The pressure is sought at which the lattice parameter c of AgW3 (P2/m) comes to 5.344 Å, to within 0.004 Å. Runs use rev-vdW-DF2 with CP2K 2026.2. The entries for this crystal cover 0, 2.5, 5 and 7.5 GPa and no other settings.

The search begins at 0 GPa with a result of 5.421 Å. The last result is too high. As pressure usually shortens the lattice parameters, the next candidate is 5 GPa, whose run gives 5.368 Å. The last two results, joined by a straight line, point to about 7.3 GPa. At 7.5 GPa, the nearest setting, the result is 5.345 Å. This meets the target: at 7.5 GPa the result is 5.345 Å, after three runs.